A target minimum direct gap among crystals of space group P4/mmm

The search asks which of 10 crystals of space group P4/mmm has a minimum direct gap of 1.7 eV, within 0.1 eV. The minimum direct gap is calculated with HSE06@PBE in GPAW, one candidate at a time. The calculations start from crystal structures that had previously been relaxed with PBE.

Each candidate's mean atomic mass was already known, and these values are collected below.

| candidate | mean atomic mass (u) |
|---|---|
| Sr2NbAlO6 | 39 |
| Cs2SrPbCl6 | 77 |
| CaSn2PbO6 | 58 |
| KAgBr2 | 77 |
| In2BrCl | 86 |
| KYHf2O6 | 58 |
| RbKCl2 | 49 |
| BaSn2PbO6 | 68 |
| SrSn2PbO6 | 63 |
| KLiBr2 | 51 |

Since earlier results for crystals of space group P4/mmm show that those with a higher mean atomic mass mostly have a smaller minimum direct gap, the mean atomic mass served as a guide in choosing the next candidate.

1. The first candidate is RbKCl2, which gives 6.2 eV.
2. The result is too high. A crystal with a higher mean atomic mass is chosen next, namely In2BrCl, with 86 u, and the calculation gives 1.7 eV.

That result matches the target of 1.7 eV, so this crystal is the one that was sought.